Problem: find the share of Ba replaced by Sr for which the band gap of BaClF (P4/nmm) is 6.17 eV, within 0.03 eV. Method: calculations with r2SCAN+rVV10, carried out in VASP. The structures used here come from an earlier relaxation with PBE. We are restricted to runs at 0, 25, 50, 75 and 100 %.

Starting at 100 %, we obtain 6.47 eV. Next comes 75 %, which gives 6.25 eV. It is chosen because the first run, made at the extreme setting, gave a value that was too high, so only settings on the opposite side are left to try.

The result improved without reaching the target. Continuing in the same direction to 50 % yields 6.16 eV. That result is close enough to 6.17 eV, and the search stops after three runs. If we interpolate between the runs, exactly 6.17 eV corresponds to about 52.8 %.